Goal: find the biaxial strain in its plane at which MgCdCl4 (single layer) has an electron affinity of 3.878 eV (±0.010 eV). All runs used RPBE in SIESTA. Runs are only available at 0, +0.8, +1.6 and +3.2 %.

First run at 0 %, result 3.826 eV.

Since the starting run used an extreme setting and fell short, everything left lies on one side of it. +0.8 % is next and gives 3.877 eV. This is within the tolerance, and the search is done.